The task: find the biaxial strain in the (0001) plane that gives MnFe2 (CdI2 type) a minimum optical phonon frequency of 172.6 cm⁻¹, within 0.6 cm⁻¹. We calculate with LDA in GPAW. We can run the calculation only at -4.5, -3, -1.5 and 0 %.

We begin with 0 %. This gives 159.2 cm⁻¹. With the first run placed at the extreme end of the range and its result too low, the search could only move in one direction. −3 % was therefore tried next, giving 170.9 cm⁻¹. The last step goes the right way but not far enough. We move on to −4.5 %. It gives 174.1 cm⁻¹. We find no suitable setting. The target of 172.6 cm⁻¹ falls between the results for the neighbouring settings −4.5 % and −3 %. Both lie outside the tolerance. Of the two, −4.5 % comes closest with 174.1 cm⁻¹. Interpolating in a straight line, we estimate the target at about −3.8 %.